Product of resistivity and mean free path across crystals of space group Amm2 that contain aluminium and the search for a target value

Which of these 8 crystals of space group Amm2 that contain aluminium has a product of resistivity and mean free path of 15.98 ×10⁻¹⁶ Ω m², within 0.20 ×10⁻¹⁶ Ω m²? To find out, I calculate the product of resistivity and mean free path for one candidate at a time with r2SCAN in the unnamed code. The table below lists the volume per atom for each candidate, taken from earlier calculations.

| candidate | volume per atom (Å³) |
|---|---|
| TiNbAl4 | 15.859 |
| Al3NiCuRu | 13.030 |
| Al3NiCuPt | 13.342 |
| TiAl4Mo | 15.281 |
| Al3CoNiCu | 12.305 |
| La2AlSi | 27.655 |
| TiTaAl4 | 15.783 |
| Al3NiCuRh | 13.051 |

Earlier results for crystals of space group Amm2 that contain aluminium show that those with a larger volume per atom mostly have a larger product of resistivity and mean free path, so I used that to guide the choice. I started with Al3NiCuPt, which gave 9.95 ×10⁻¹⁶ Ω m². The result lies below the target. The next candidate was La2AlSi, with a larger volume per atom of 27.655 Å³, and it gave 19.82 ×10⁻¹⁶ Ω m². The value is too high, so the next choice was TiNbAl4, whose volume per atom is smaller at 15.859 Å³. It came out at 16.06 ×10⁻¹⁶ Ω m². Since that is close enough to 15.98 ×10⁻¹⁶ Ω m², this crystal is the one the search was meant to find, and the search ends after three runs.